Calculations with r2SCAN in VASP are used to find the pressure at which LaLuAl2O6 (P-3m1) has a density of 6.848 g/cm³, within 0.030 g/cm³. The set of permitted settings is limited to 0, 5, 10, 15 and 20 GPa.

A first calculation at 0 GPa gives 6.221 g/cm³. The result is too low, and because pressure raises the density, the search moves to 5 GPa. This run gives 6.394 g/cm³. The last two runs define a straight line that meets the target at about 18.1 GPa. The nearest possible setting, 20 GPa, yields 6.837 g/cm³. This value is close enough to the target, and the search stops here.